# Selecting from crystals that contain aluminium a crystal with a required bulk modulus

Which of 13 crystals that contain aluminium has a bulk modulus of 55 GPa, within 6 GPa? To find out, the bulk modulus was calculated for one candidate after another with PBEsol in the unnamed code.

The volume per atom of each candidate is already known from earlier calculations and is listed in the table below.

| candidate | structure | volume per atom (Å³) |
|---|---|---|
| AlIn2Sb2N | P3m1 | 25.54 |
| AlIn3Sb3As | R3m | 31.47 |
| Al3NiAgIr | P4mm | 13.70 |
| V2AlC | R3m | 11.69 |
| AlCu2W | P4/mmm | 12.99 |
| Ti2Al3C4 | P6_3/mmc | 10.64 |
| Al2GaCo3 | P4/mmm | 11.31 |
| ScHfAl | P4/nmm | 21.35 |
| Al3GaIn2P6 | Cm | 21.92 |
| ZnAl7 | P4/mmm | 15.98 |
| ScAl2GaN4 | Pm | 11.58 |
| Cr2Al | I4/mmm | 12.21 |
| ZnAl2SiAs4 | I-42m | 22.07 |

Earlier results for crystals that contain aluminium show that those with a larger volume per atom mostly have a lower bulk modulus, and this was used to guide the choice of candidates. I began with Al3NiAgIr, which gives 158 GPa. Since the result is too high, I moved to ZnAl2SiAs4, whose volume per atom is larger at 22.07 Å³, and this gives 74 GPa. The last two results give a linear estimate of about 23.96 Å³ for the volume per atom. Among those left, AlIn2Sb2N comes nearest at 25.54 Å³, and its result is 55 GPa. This is within the tolerance, so this crystal is the one that was being looked for.